Search over pressure for PdTe2 (CdI2 type). Target lattice parameter c: 4.9239 Å ± 0.0100 Å. Method PBEsol, program SIESTA 5.4.2. The grid of settings is fixed at 0, 2, 4, 6 and 8 GPa, so every run has to use one of these.

The first calculation, at 4 GPa, returns 4.9770 Å. As pressure usually shortens the lattice parameters, a value that is too high calls for a step toward 6 GPa. That run gives 4.9242 Å. This result is close enough to 4.9239 Å, and the search ends.